## An elastic constant C33 target and a screen of crystals of space group P-3m1

Here the task is to pick, out of 12 crystals of space group P-3m1, one whose elastic constant C33 is 319.32 GPa, within 10.00 GPa. Each candidate is run separately with PET-OMAD-S in UPET 0.3.1. Based on earlier calculations, the candidates have the following mean nearest-neighbour distance:

| candidate | mean nearest-neighbour distance (Å) |
|---|---|
| NbGaC2 | 2.06 |
| Cs2PdC2 | 2.21 |
| CsLi3S2 | 2.48 |
| GaIn2Te3 | 3.00 |
| CrW2O9 | 1.84 |
| MgTl2C2 | 2.36 |
| Tl2PdSi2 | 2.60 |
| SrHg2As2 | 2.79 |
| Cd3TeSe2 | 2.85 |
| Ca2MgTe3 | 3.05 |
| TiNb2N3 | 2.15 |
| CaMg2As2 | 2.72 |

Going by earlier results for crystals of space group P-3m1, those with a larger mean nearest-neighbour distance mostly have a lower elastic constant C33. This guides which one to try. A first run on GaIn2Te3 yields 68.83 GPa. Too low. Moving to a smaller mean nearest-neighbour distance, the next candidate is Cs2PdC2 at 2.21 Å, giving 217.42 GPa. To bring the value up, CrW2O9 is next, as its mean nearest-neighbour distance is smaller (1.84 Å). The result is 315.76 GPa. With that, the search is over, since this crystal meets the target within tolerance.